### Selection of a crystal by band gap from crystals that contain oxygen

Which of 10 crystals that contain oxygen has a band gap of 6.073 eV, within 0.200 eV? The band gap is calculated with G0W0@PBE in VASP 6.6.1, one candidate at a time. The structures used here come from a prior relaxation with PBEsol.

Candidates, with their mean atomic mass as already known:

| candidate | structure | mean atomic mass (u) |
|---|---|---|
| Hf2GeO6 | P-3m1 | 58.40 |
| Sr2ZrHfO6 | Fm-3m | 54.09 |
| NaTa2AgO6 | R3 | 58.88 |
| ZnGeO3 | R3c | 37.20 |
| Y2ZrHfO7 | Cm | 50.87 |
| Y2SeO2 | I4/mmm | 57.76 |
| YAlO3 | R32 | 32.78 |
| Si3GeO8 | C2 | 23.74 |
| MgHfB2O6 | R-3 | 32.04 |
| CsCdAs3O6 | R3 | 51.46 |

Among crystals that contain oxygen, a higher mean atomic mass has mostly gone with a smaller band gap in earlier results. The search uses this as a guide.

The calculation for CsCdAs3O6 comes first and yields 4.226 eV.

The result falls short of the target. Next comes ZnGeO3, whose mean atomic mass is lower at 37.20 u. Result: 3.513 eV.

With ZnGeO3, the value moved away from the target instead of toward it. The mean atomic mass is only a rough guide. The search proceeds. Since the value is below the target, the search moves to a lower mean atomic mass. Si3GeO8, at 23.74 u, yields 8.083 eV.

Fitting a straight line to the last two points places the target near a mean atomic mass of 29.66 u. MgHfB2O6, with 32.04 u, is nearest among those left and yields 7.508 eV.

This is too high, so the next candidate has a higher mean atomic mass: YAlO3, with 32.78 u. It gives 6.131 eV.

The crystal meets the criterion, so no further candidate is needed. Total: five runs.